The task is to find, among 8 crystals that contain iodine, a crystal with a density of 5.44 g/cm³ to within 0.10 g/cm³. Each candidate is calculated in turn with PET-OMAD-S+D3(BJ) in UPET 0.3.1.

The table below gives the known mean atomic mass of each candidate.

| candidate | structure | mean atomic mass (u) |
|---|---|---|
| K2ICl | C2/m | 60 |
| K2IBr | C2/m | 71 |
| Sr2IBr3 | P-6m2 | 90 |
| Zn2IN | P3m1 | 68 |
| K4I2BrCl | Cm | 66 |
| SrPbAsI | Pmm2 | 124 |
| Cd2PI | P3m1 | 96 |
| AgI | wurtzite | 117 |

For crystals that contain iodine, earlier results indicate that the density is mostly higher where the mean atomic mass is higher, and the search made use of this.

The search starts with AgI, for which the density is 6.04 g/cm³.

This is too high, so a crystal with a lower mean atomic mass comes next: Cd2PI, whose mean atomic mass is 96 u. It gives 5.41 g/cm³.

The search thus ends with this crystal as the one that was sought.